Using mBJ in VASP, we calculate the minimum direct gap of 15 crystals of space group Pm one at a time until one reaches 3.5 eV, within 0.1 eV. Structural relaxation had been carried out beforehand with PBEsol, and these structures were used without change. The following table gives the mean atomic mass, already available for all candidates.

```
candidate,mean atomic mass (u)
Al3GaSb4,80
TiCdH2O4,28
AlGa2BAs4,60
Hf5GeN8,77
GaIn3O6,51
Al3BiO6,39
ScAl2InN4,34
MgZn3O4,36
Al5InSb6,82
Al3InAs3P,56
HfMoO5,51
ZrHfTi2O8,41
Al3InO6,29
AlGa2BN4,29
Ag2H2SO,44
```

Earlier results for crystals of space group Pm show that those with a higher mean atomic mass mostly have a smaller minimum direct gap. This trend guides the choice among the candidates.

We begin with Ag2H2SO, for which the calculation gives 1.3 eV.

This is too low, so a crystal with a lower mean atomic mass is chosen next: TiCdH2O4, with a mean atomic mass of 28 u. It gives 3.6 eV.

The search thus ends with this crystal, which matches the target of 3.5 eV within the tolerance. In total it took two runs.